## Screening crystals that contain lanthanum by formation energy

The task is to find which of 15 crystals that contain lanthanum has a formation energy of -0.41 eV/atom, to within 0.10 eV/atom. We work through the candidates one by one. The calculations use r2SCAN in the unnamed plane-wave code.

Below is the volume per atom of each candidate. These numbers are from earlier calculations.

```json
[
  {"candidate": "La2CuAu", "structure": "P4/mmm", "volume per atom (Å³)": 25.560},
  {"candidate": "LaZnAuBi2", "structure": "P3m1", "volume per atom (Å³)": 29.870},
  {"candidate": "La3YN", "structure": "Pm-3m", "volume per atom (Å³)": 28.783},
  {"candidate": "LaGa2Pd2", "structure": "I4/mmm", "volume per atom (Å³)": 19.706},
  {"candidate": "LaLuTi2O6", "structure": "I-42m", "volume per atom (Å³)": 11.660},
  {"candidate": "La2CdCu", "structure": "P4/mmm", "volume per atom (Å³)": 27.069},
  {"candidate": "LaZnNi2Si", "structure": "I4mm", "volume per atom (Å³)": 16.853},
  {"candidate": "LaIn2", "structure": "Imma", "volume per atom (Å³)": 28.462},
  {"candidate": "LaNbS4", "structure": "I4_1/a", "volume per atom (Å³)": 25.114},
  {"candidate": "La2YAlO6", "structure": "P4/mmm", "volume per atom (Å³)": 13.414},
  {"candidate": "KLaZrTiO6", "structure": "P2/m", "volume per atom (Å³)": 13.022},
  {"candidate": "La2Ag2Si3O10", "structure": "I4/mmm", "volume per atom (Å³)": 11.059},
  {"candidate": "Sr3LaSi8", "structure": "R32", "volume per atom (Å³)": 23.121},
  {"candidate": "LaNi2SiSn", "structure": "I4mm", "volume per atom (Å³)": 18.470},
  {"candidate": "La4O", "structure": "Pm-3m", "volume per atom (Å³)": 28.161}
]
```

Among crystals that contain lanthanum, a larger volume per atom mostly goes with a higher formation energy. This is known from earlier results. It guided my choice. First we calculate LaNi2SiSn. It gives -0.64 eV/atom. That value is too low. We move to a larger volume per atom and take LaGa2Pd2, whose volume per atom is 19.706 Å³. The result is -0.84 eV/atom. The result for LaGa2Pd2 moved away from the target. This goes against the rule of thumb. So volume per atom is not all that counts. We continue the search. Since the result is too low, we look for a larger volume per atom. Sr3LaSi8 has 23.121 Å³. Its result is -0.44 eV/atom. This result is within the tolerance, so the search is over. This is the crystal we wanted.